# Search among crystals of space group I4mm for a crystal with a prescribed volume per atom

The question addressed was which of 12 crystals of space group I4mm attains a volume per atom of 13.97 Å³, within 0.30 Å³. The volume per atom was calculated successively for single candidates, using PBE with CP2K 2026.2. The mean atomic mass, already known for each candidate, is listed in the following table.

| candidate | mean atomic mass (u) |
|---|---|
| NiPdRuSi6 | 48.30 |
| Sr3HfTiO7 | 50.10 |
| HfMoO5 | 50.63 |
| Al3NiCu | 40.64 |
| CaHfCuO4 | 49.44 |
| TaSbO5 | 54.67 |
| ZrHfCu | 111.09 |
| TaSiGe | 93.89 |
| IrWO5 | 65.15 |
| Ti2VSi5Ge | 39.97 |
| Li2TaNbO6 | 38.37 |
| ZrPtPb3O7 | 84.99 |

In earlier results for crystals of space group I4mm, candidates with a higher mean atomic mass mostly showed a larger volume per atom as well. The search is directed accordingly.

CaHfCuO4 was calculated first, yielding a volume per atom of 11.82 Å³. The value falls short of the target. Accordingly, IrWO5, whose mean atomic mass is higher at 65.15 u, was calculated next and yielded 17.15 Å³. A linear estimate from the last two results placed the target at a mean atomic mass of about 55.78 u. The nearest candidate left was TaSbO5 (54.67 u), which gave 19.10 Å³. Against expectation, the value for TaSbO5 lies further from the target. Evidently the mean atomic mass does not determine the outcome alone. The search was continued. Since the last result was too high, a candidate with a lower mean atomic mass was taken. For Sr3HfTiO7 (50.10 u), 14.17 Å³ was obtained. This crystal is therefore the one that was sought, and the search is ended.